We screened 10 crystals that contain rubidium for a mean nearest-neighbour distance of 3.015 Å, within 0.050 Å, by calculating one candidate at a time with PET-OMAD-S in UPET. The mean atomic mass, already known for every candidate, is listed in the following table.

| candidate | structure | mean atomic mass (u) |
|---|---|---|
| RbPbI3 | cubic perovskite | 135 |
| Rb5AgTe3 | P-62m | 102 |
| RbTaO3 | C2/m | 63 |
| Rb2MoO4 | C2/m | 47 |
| RbAu5 | P6/mmm | 178 |
| RbMgBi | P4/nmm | 106 |
| Rb3KI4 | Pm-3m | 100 |
| Rb3KCl4 | Pm-3m | 55 |
| RbInSe2 | R-3m | 90 |
| RbO2 | I4/mmm | 39 |

Earlier results for crystals that contain rubidium showed that those with a higher mean atomic mass mostly had a larger mean nearest-neighbour distance. This trend guided the choice of candidates. The search started with RbO2 and obtained 1.802 Å. To raise the result, we selected RbPbI3, whose mean atomic mass of 135 u was higher, and obtained 3.376 Å. The last two results, joined by a straight line, pointed to a mean atomic mass of about 113 u. Among those left, RbMgBi was closest at 106 u, and it gave 3.242 Å. From a straight line through the two latest results, the target was expected near a mean atomic mass of 57 u. We therefore calculated Rb3KCl4, with 55 u, and obtained 3.240 Å. To lower the result, we selected Rb2MoO4, whose mean atomic mass of 47 u was lower, and obtained 2.073 Å. The interval from 47 u to 55 u in mean atomic mass was indicated by the results and the search rule as the location of the wanted crystal. No untried candidate lay within it, so the search was closed. The closest computed value was that of Rb3KCl4, 3.240 Å.